Which of 9 crystals that contain oxygen has a longitudinal speed of sound of 7.52 km/s, within 0.08 km/s? The longitudinal speed of sound is calculated for one candidate at a time, with MACE-MPA-0+D3(BJ) in MACE.

The mean atomic mass is already available for each candidate. It is shown in the table.

```
candidate   structure  mean atomic mass (u)
Mg6TeSeO12        R-3                    27
ZrSiO4          F-43m                    31
Ce2SnO6         P-3m1                    55
ErYV2O8           I-4                    41
LaIn2PO6        P-3m1                    50
LaTaSi2O8       I-4m2                    42
Sc2HfSiO7          Cm                    37
Sr2Ca2As2O     I4/mmm                    60
Ba3HfTi2O9      P-3m1                    55
```

For crystals that contain oxygen, earlier results link a higher mean atomic mass with a lower longitudinal speed of sound in most cases. The choice of the next candidate followed this rule.

The first candidate is Sc2HfSiO7. Its longitudinal speed of sound is 6.15 km/s. This is too low. A crystal with a lower mean atomic mass is next. This is Mg6TeSeO12, with a mean atomic mass of 27 u. It gives 7.54 km/s. The crystal meets the condition. The search took two runs.